Aim of this series: the share of Si replaced by P giving Si3C (P-4m2) a lattice parameter c of 5.00 Å within 0.01 Å, found from runs with PBE in GPAW. Only the settings 0, 4.17, 8.33 and 16.67 % were available for runs.

The first run, at 16.67 %, gave 4.86 Å. The result of the first run, made at an end of the range of settings, was too low. That left only the settings on one side. 4.17 % was tried next and gave 4.99 Å. The search ended here, since the result was inside the tolerance. Total: two runs.